Here the question is which of 12 crystals of space group R3m reaches a minimum direct gap of 1.5 eV, within 0.1 eV. The candidates are calculated with rev-vdW-DF2 in CP2K, one at a time. The crystal structures were relaxed beforehand with PBEsol, a different method from the one used for these values. The table below gives the known mean atomic mass of each candidate.

```
candidate     mean atomic mass (u)
CdPb3Te2Se2                  143.4
Ge4Sn3Te3Se4                  96.1
CaScTlN2                      63.5
Sc2AlIn2N5                    41.7
Y2Sc2GaN5                     40.7
Si9Ge                         32.5
ZrSn2N4                       55.0
Zn5Cd2Te6S                    96.4
Zn3Hg2S5                      75.8
Cd2SeS                        84.0
Zn3CdHgS5                     66.9
Y2Sc2InN5                     45.3
```

Among crystals of space group R3m, earlier results show a general pattern: where the mean atomic mass is higher, the minimum direct gap is mostly smaller. This helps guide the search. The first candidate is Ge4Sn3Te3Se4, with a minimum direct gap of 0.2 eV. Below the target: a lower mean atomic mass is needed, and Y2Sc2GaN5, at 40.7 u, gives 1.1 eV. That is too low, so the next candidate should have a lower mean atomic mass: Si9Ge, at 32.5 u. It gives 1.5 eV. Since the result lies within the tolerance of the target, this is the crystal we were searching for.